The minimum direct gap of crystals that contain niobium compared with a target value

A crystal with a minimum direct gap of 5.536 eV, to within 0.060 eV, is to be found among 10 crystals that contain niobium. Each candidate is calculated in turn with PBE0@PBE in GPAW. Prior to these calculations, all structures were relaxed with PBEsol.

Below, the mean atomic mass, already known for every candidate, is listed.

| candidate | structure | mean atomic mass (u) |
|---|---|---|
| Sr2LaNbO6 | Pmm2 | 50.30 |
| Ta3NbO10 | Amm2 | 56.84 |
| Li2TaNbO6 | Amm2 | 38.37 |
| RbNbO3 | Amm2 | 45.27 |
| Li2TaNbO6 | Pmm2 | 38.37 |
| TaNbAl2O8 | Cm | 37.98 |
| KLiTaNbO6 | R3 | 41.59 |
| Nb2O5 | Pmmn | 37.97 |
| TaNbO5 | I4mm | 50.55 |
| LiNbO3 | P6_3 | 29.57 |

Among crystals that contain niobium, a higher mean atomic mass has mostly been found together with a smaller minimum direct gap in earlier results, and the selection was guided accordingly.

TaNbO5 is calculated first. A minimum direct gap of 3.834 eV is obtained. The last value lies below the target. Moving to a lower mean atomic mass, LiNbO3 (29.57 u) is calculated, and 5.895 eV is obtained. Since the value is too high, a candidate with a higher mean atomic mass is chosen. Nb2O5 (37.97 u) gives 5.503 eV. The target 5.536 eV is thereby met, so this crystal was taken as the one looked for.